For Ga2In2AsP3 (R3m), the strain along [0001] under uniaxial stress is changed until the volume per atom is 24.35 Å³, within 0.02 Å³. All runs are done with GFN1-xTB in tblite 0.8.0. Only the values 0, +1, +2 and +3 % can be sampled in the calculations.

At +3 %, the first run gives 24.67 Å³. The value so far is too high. We know that stretching a crystal usually gives it more volume. The next run therefore used +2 %. It gave 24.55 Å³. A linear estimate from the last two runs puts the target near +0.3 %. The closest setting is 0 %. It gives 24.34 Å³. This is within the tolerance of the target. The search ends here.